Which of 12 crystals of space group P4mm comes to a formation energy of -1.0333 eV/atom, within 0.1000 eV/atom, was determined through successive r2SCAN+rVV10 calculations in VASP, one candidate per run.

The candidates are listed below together with their known mean atomic masses.

| candidate | mean atomic mass (u) |
|---|---|
| LiNbO3 | 30 |
| BiFeO3 | 63 |
| LiNbSe3 | 67 |
| Ca2GeSnF8 | 35 |
| ZnPbO2 | 76 |
| Sr2GeSnF8 | 43 |
| ZnGeO2 | 43 |
| ZnSnO2 | 54 |
| MgCd2Sn3O6 | 58 |
| MgSn5Se6 | 91 |
| MgZnSn2O4 | 49 |
| Ba2TiPbO6 | 63 |

Among crystals of space group P4mm, a higher mean atomic mass has in earlier results mostly gone with a higher formation energy, which served as a guide in choosing the next candidate. The first candidate is BiFeO3, whose formation energy comes out as -1.5520 eV/atom. The result lies below the target, and the search moves to a higher mean atomic mass. For ZnPbO2 (76 u) the calculation yields -1.2406 eV/atom. The straight line connecting the two most recent results reaches the target at a mean atomic mass of about 85 u, so MgSn5Se6, with 91 u, is calculated next. It gives -0.4335 eV/atom. The search ended without a match. Taken together, the results and the rule that guided the search place the sought crystal at a mean atomic mass between 76 u and 91 u, yet none of the remaining candidates falls within that interval. The closest value obtained was that of ZnPbO2, at -1.2406 eV/atom.